## Finding the thickness of a film with (110) faces that gives GaAs (zinc blende) its target electron affinity

We look for the thickness of a film with (110) faces that gives GaAs (zinc blende) an electron affinity of 3.89 eV, to within 0.02 eV, using r2SCAN in GPAW 26.7.0. The structures come from an earlier relaxation with PBE, a different method from the one used here. We can run the calculations only at 4.1, 8.1, 12.2 and 16.3 Å.

First run at 12.2 Å: 3.94 eV.

That is too high, and one run does not show which way to go. A second run at 8.1 Å gives 3.88 eV. That lies close enough to 3.89 eV, and the search ends after two runs.